**Dependence of the volume per atom of PbO2 (rutile) on share of Pb replaced by Ge**

To locate the share of Pb replaced by Ge that brings the volume per atom of PbO2 (rutile) to 11.84 Å³ (tolerance 0.20 Å³), we carried out a series of PBEsol calculations with VASP. Calculations are available only at the following settings: 0, 25, 50, 75 and 100 %.

At 75 %, the calculation gives 10.58 Å³.

As the result lies below the target and a single run does not indicate which way to proceed, we tried 50 %, which gives 11.79 Å³. The result is within the tolerance, so no further runs were required.